To find which of 8 crystals of space group Amm2 reaches a formation energy of −1.5092 eV/atom within 0.0600 eV/atom, the candidates are calculated one by one with r2SCAN in GPAW 26.7.0.

Listed below is the mean atomic mass of each candidate, which is already known.

| candidate | mean atomic mass (u) |
|---|---|
| Zr2VW3Si3 | 97 |
| InAuSb | 145 |
| TaVFe2O8 | 39 |
| Ti2Ta2AlRu5 | 99 |
| Cs2Y2Hg2SeS5 | 90 |
| Pb7C | 183 |
| ZnHg3TeSe2S | 123 |
| Ti3Nb2VN6 | 39 |

As earlier results for crystals of space group Amm2 show, those with a higher mean atomic mass tend to have a higher formation energy, which serves as a guide in choosing candidates.

The first candidate is TaVFe2O8, with a formation energy of −2.2003 eV/atom.

Next comes Cs2Y2Hg2SeS5, chosen for its higher mean atomic mass of 90 u because the last result was too low, and it yields −1.5335 eV/atom.

With this result inside the tolerance, the search among crystals ends after two runs.